This entry determines the biaxial strain in the (10-10) plane at which CoPd (R-3m) attains a strain normal to the plane of 0.680 %, within a tolerance of 0.100 %. The calculations use PBEsol and were run in VASP. It should be understood that results can be obtained solely at -1.5, -0.75, +0.75 and +1.5 %.

A first calculation at -1.5 % yields 1.370 %. At this stage the result is too high. It is known that a crystal that is stretched in a plane usually gets thinner across it, and the search therefore moves to -0.75 %, where the value is 0.666 %. The deviation from the target is within the tolerance, and the search ends here.